The task is to find the pressure that gives HgTe (zinc blende) a volume per atom of 30.0 Å³. The result may differ from the target by 0.2 Å³. Each run uses SCAN in VASP 6.6.1. Calculations are available only at 0, 2, 4, 6 and 8 GPa.

The search starts at 0 GPa. The result is 34.2 Å³.

The current value is too high. From physics, pressure lowers the volume per atom. The search therefore moves to 2 GPa. This run gives 32.7 Å³.

A linear estimate from the last two runs puts the target near 5.6 GPa. The closest setting that can be used is 6 GPa. The run there gives 30.6 Å³.

By a linear estimate, the target lies at about 7.1 GPa. We take the nearest available setting, 8 GPa. The result is 29.9 Å³.

The result falls inside the tolerance. The search is complete.